We look for the pressure at which HfPbSO2 (P4/mmm) has a minimum direct gap of 1.757 eV, within 0.010 eV, and run r2SCAN calculations in the unnamed plane-wave code to find it. Runs exist only at the following settings: 0, 3, 6 and 12 GPa.

We start at 0 GPa and obtain 1.840 eV.

A value that is too high at the outermost setting leaves only one direction open. The search therefore tries 3 GPa next and obtains 1.788 eV.

Drawing a straight line through the last two results, we expect the target at about 4.8 GPa. The run at 6 GPa, the nearest option, yields 1.736 eV.

Between 3 GPa and 6 GPa the result passes the target of 1.757 eV, but both values stay outside the tolerance and no further setting is available. The best result is 1.736 eV, at 6 GPa. A straight line through the two results reaches the target at about 4.8 GPa.

Here, in chronological order, are all the runs covered above.

```
pressure (GPa)  minimum direct gap (eV)
0                                 1.840
3                                 1.788
6                                 1.736
```